# Finding the share of Cu replaced by Ag that gives TaCu3Te2S2 (Cmm2) a chosen lattice parameter b

Our goal is a lattice parameter b of 9.2339 Å for TaCu3Te2S2 (Cmm2), within 0.0300 Å, and the setting we can change is the share of Cu replaced by Ag. We find it by running PBE calculations in GPAW 26.7.0. Only the following settings are open to us for calculations: 0, 33.3, 66.7 and 100 %. Any answer must come from one of these.

The first run, at 33.3 %, gives 8.7929 Å. So far the value is too low. To learn which way to move, we need a second point, and we take it at 0 %. The result is 8.4023 Å. The last two runs define a straight line, and that line reaches the target near 71 %. The closest setting on offer is 66.7 %. It gives 9.1686 Å. The value moved toward the target without reaching it. The next run goes further, to 100 %, and gives 9.2547 Å. This is within the tolerance, so we stop. In total the search needed four runs.

It helps to see all the runs side by side, so they are summarized below in the order in which they were done.

| share replaced (%) | b (Å) |
|---|---|
| 33.3 | 8.7929 |
| 0 | 8.4023 |
| 66.7 | 9.1686 |
| 100 | 9.2547 |